The strain along [010] under uniaxial stress at which the volume per atom of BaSrRu2O6 (Imm2) attains 12.991 Å³, to within 0.008 Å³, is to be determined. For this purpose, calculations are carried out with SevenNet-0 using SevenNet. The settings open to calculation are restricted to -1.5, 0, +1.5 and +3 %.

A first calculation is made at 0 %, giving 13.047 Å³.

Because the current result is too high and stretching a crystal usually gives it more volume, the search proceeds to −1.5 %. The value found there is 12.993 Å³.

The tolerance is thereby met, and no further runs are needed.